### Finding the pressure that gives Pb6SeS5 (C2/m) the wanted density

For Pb6SeS5 (C2/m), the density should come to 8.0 g/cm³, within 0.1 g/cm³, and the task is to find the pressure that does this. Calculations are made with r2SCAN in VASP. For reference, the settings that can be run are 0, 1, 2 and 4 GPa. Values in between cannot be computed directly.

The run at 0 GPa comes out at 7.6 g/cm³. The value so far is too low. Since pressure raises the density, the next run moves to 2 GPa, which gives 7.8 g/cm³. A linear estimate from the last two points puts the target near 4.0 GPa. I run at 4 GPa, the closest setting, and get 8.0 g/cm³. That is close enough to the target of 8.0 g/cm³, and the search stops after three runs.